**Finding the pressure that gives ZrPt3Si3Ge (Pm) a wanted lattice parameter c**

The question is which pressure gives ZrPt3Si3Ge (Pm) a lattice parameter c of 5.960 Å, allowing a deviation of 0.010 Å. I answer it with CP2K 2026.2, at the PBE level. Calculations can be done at 0, 4, 8 and 12 GPa and at no other settings.

The run at 0 GPa comes first and gives 6.039 Å. With the value too high at this point, I use the fact that pressure usually shortens the lattice parameters. Accordingly I run 8 GPa next, which gives 5.896 Å.

Drawing a straight line through the two latest results, I expect the target at roughly 4.4 GPa. The nearest setting I can use is 4 GPa. It gives 5.965 Å. This is within the tolerance, so I stop here.